We look for the pressure that gives GaIn3Se3S (P3m1) a density of 5.772 g/cm³, within 0.050 g/cm³, using PBE+D3(BJ) calculations in VASP. The available runs cover 0, 2, 4 and 8 GPa and nothing in between.

Starting from 0 GPa, the calculation gives 5.205 g/cm³. So far the result is too low, and pressure raises the density. That points the search toward 2 GPa, where the value becomes 5.520 g/cm³.

A straight line through the last two runs reaches the target at about 3.6 GPa. The nearest available setting is 4 GPa, which gives 5.756 g/cm³. This lies close enough to the target to end the search.